Among 10 films with (001) faces that contain oxygen, the aim is one with a minimum direct gap of 4.07 eV, give or take 0.20 eV. The minimum direct gap is calculated with r2SCAN in VASP 6.6.1 for one candidate after another.

Each candidate's mean nearest-neighbour distance has been calculated before, and the values are listed below.

```
candidate       crystal structure    film  mean nearest-neighbour distance (Å)
ZnSi2SnO6(001)               C2/c   7.7 Å                                1.692
BiVO4(001)                 I4_1/a   8.7 Å                                1.830
MgSiO3(001)                  C2/c   7.4 Å                                1.688
NaBrO3(001)                 P2_13  13.3 Å                                1.805
TiO2(001)                    Pnma   4.5 Å                                1.855
BiPO4(001)                   Cmcm  14.4 Å                                1.669
Ba2PdO3(001)                 Immm  19.8 Å                                2.260
Sr2PdO3(001)                 Immm  19.1 Å                                2.184
HfSnO4(001)                P2_1/c   8.0 Å                                2.002
BaWO4(001)                 I4_1/a  12.5 Å                                1.948
```

A useful pattern holds for films with (001) faces that contain oxygen in earlier results: a larger mean nearest-neighbour distance mostly comes with a smaller minimum direct gap.

Starting with ZnSi2SnO6(001), the calculation gives 3.26 eV. Since the value is below the target, BiPO4(001) follows, its mean nearest-neighbour distance of 1.669 Å being smaller. It returns 4.40 eV. Too high, then. Next is MgSiO3(001), whose mean nearest-neighbour distance of 1.688 Å is larger, and it yields 4.00 eV. This is the crystal the search was looking for, found after three runs.